The aim is to find, among 11 crystals that contain cobalt, a crystal whose maximum atomic spin moment is 1.763 μB within 0.040 μB. We use r2SCAN-L in VASP and calculate one candidate at a time. All calculations start from structures relaxed with PBEsol.

The table below lists the density of states near the Fermi level of each candidate, taken from earlier calculations.

| candidate | structure | DOS within 0.2 eV of the Fermi level (states/eV per atom) |
|---|---|---|
| In2Fe4Co | R-3m | 0.58 |
| FeCoPdPt | Pmmm | 0.51 |
| Ga2Fe4Co | R-3m | 0.67 |
| FeCo2Pt | P4/mmm | 0.84 |
| CoPdPtRu | Pmmm | 1.19 |
| FeCo2Pd | P4/mmm | 0.80 |
| Mn2Al3Co | P4/mmm | 0.41 |
| CoAg | R-3m | 0.64 |
| CoNi4 | C2/m | 1.20 |
| CoNi5 | C2/m | 1.14 |
| CoCuPdPt | Pmmm | 0.83 |

In earlier results for crystals that contain cobalt, a higher density of states near the Fermi level usually came with a smaller maximum atomic spin moment. The search makes use of this.

Our first choice is CoPdPtRu, with a result of 1.956 μB.

This is too high, so we go to a crystal with a higher density of states near the Fermi level: CoNi4, whose density of states near the Fermi level is 1.20 states/eV per atom. It gives 1.747 μB.

This crystal meets the target of 1.763 μB, so the search stops after two runs.